**Adjusting biaxial strain in the (001) plane to reach a target strain normal to the plane for ZrO2 (rutile)**

At which biaxial strain in the (001) plane does the strain normal to the plane of ZrO2 (rutile) come to 0.7 % within 0.1 %? This was determined from a series of PBEsol calculations performed with VASP. Runs are available at -1, -0.5, +0.5 and +1 % and at no other settings.

A calculation at +1 % gives a value of -0.6 %. The current value is too low. As a crystal that is stretched in a plane usually gets thinner across it, the appropriate next setting is -0.5 %, and this yields 0.3 %. A straight line through the last two runs reaches the target at about -1.17 %. The nearest available setting is -1 %, which gives 0.7 %. With the target of 0.7 % now matched within the tolerance, the search ends after three runs.